### Share of Sn replaced by Mg needed for a chosen maximum zone-centre vibration frequency in SnSe (rock salt)

For SnSe (rock salt), we look for the share of Sn replaced by Mg that brings the maximum zone-centre vibration frequency to 205.87 cm⁻¹, to within 10.00 cm⁻¹, using WC calculations in SIESTA. The available settings are limited to 0, 25, 50, 75 and 100 %.

At 100 %, the first result is 225.37 cm⁻¹.

Run one used an extreme setting, and its value was too high. That leaves settings on one side only, and 50 % comes next, giving 148.81 cm⁻¹.

Since the target falls between the results at 50 % and 100 %, we try 75 %, which lies in between. The result is 176.51 cm⁻¹.

The target of 205.87 cm⁻¹ lies between what 75 % and 100 % give, and those two are neighbours, so no setting remains to try. Neither result is within tolerance. The best available is 100 % with 225.37 cm⁻¹, and linear interpolation suggests about 90 %.